A target minimum direct gap of 0.362 eV, with a tolerance of 0.005 eV, is set for BiSbTe3 (R3m). The required biaxial strain in the (0001) plane is located by calculations with HSE06 in VASP 6.6.1. Structural relaxation had been carried out separately, with PBE+D3(BJ), prior to these calculations. No settings other than -2.25, -1.5, -0.75 and 0 % can be used for runs.

At 0 %, a value of 0.324 eV is obtained in the first run.

-1.5 % was chosen next and gave 0.396 eV. It was selected because the first run, made at an extreme setting, gave a value that was too low, which leaves only the settings on one side.

The last two runs, joined by a straight line, point to about -0.79 %. The nearest setting that can be used is -0.75 %, where 0.360 eV is found.

This is within the tolerance, and the search ends after three runs.